The question is at which pressure the mean nearest-neighbour distance of Ga2InP3 (Imm2) reaches 2.381 Å, within 0.003 Å. I answered it with PET-OMAD-S calculations in UPET 0.3.1. The setup allows runs at 0, 2, 4 and 8 GPa and at no other settings.

Run one, at 4 GPa: 2.346 Å. The value so far is too low. Since pressure usually brings the atoms closer together, the next run was 0 GPa, which gave 2.383 Å. So the setting is 0 GPa: it gives 2.383 Å, close enough to 2.381 Å.